### Searching crystals of two elements for a target c-axis product of resistivity and mean free path

Here the question is which of 13 crystals of two elements gives a c-axis product of resistivity and mean free path of 13.89 ×10⁻¹⁶ Ω m². A deviation of 0.40 ×10⁻¹⁶ Ω m² is allowed. The c-axis product of resistivity and mean free path is calculated candidate by candidate, using PBE in VASP.

Each candidate's volume per atom comes from an earlier calculation. The table gathers these values.

\begin{tabular}{lr}
\hline
candidate & volume per atom (Å³) \\
\hline
TiAu4 (I4/m) & 17.326 \\
NbC (WC type) & 11.623 \\
PdIr (P4/mmm) & 14.798 \\
NiPt (P4/mmm) & 13.397 \\
AlB2 (P6/mmm) & 8.586 \\
NiRu (P-3m1) & 12.558 \\
VP2 (P6/mmm) & 13.066 \\
AlCo (WC type) & 12.294 \\
W2Mo (I4/mmm) & 16.048 \\
FeMo (P4/mmm) & 13.727 \\
WGe (WC type) & 16.146 \\
NiPt (I4\_1/amd) & 13.432 \\
TiCu (P4/nmm) & 14.449 \\
\hline
\end{tabular}

For crystals of two elements, earlier results link two properties. When the volume per atom is larger, the c-axis product of resistivity and mean free path is mostly larger. The search follows this trend.

The search begins with NbC. The c-axis product of resistivity and mean free path is 8.44 ×10⁻¹⁶ Ω m². This lies below the target. A larger volume per atom should help. TiCu is taken next, with a volume per atom of 14.449 Å³. The result is 14.15 ×10⁻¹⁶ Ω m². This is the crystal we were looking for.